# AlN (P6_3/mmc): tuning the band gap through the strain along [0001] under uniaxial stress

The target is a band gap of 4.938 eV for AlN (P6_3/mmc), with a tolerance of 0.020 eV. The setting to be varied is the strain along [0001] under uniaxial stress. All runs use G0W0@PBE in VASP. Each structure had first been relaxed with a different method, PBE. Runs are possible at -2.4, -1.2, 0, +1.2 and +2.4 %, and at no other setting.

The first setting is 0 %. It gives 4.749 eV. The value is below the target. The direction to move is not yet known, so we try +2.4 %. The result is 4.535 eV. A straight line through the last two runs reaches the target at about -2.1 %. The nearest available setting is -2.4 %. It gives 4.952 eV. That value falls within the tolerance, and the search stops here.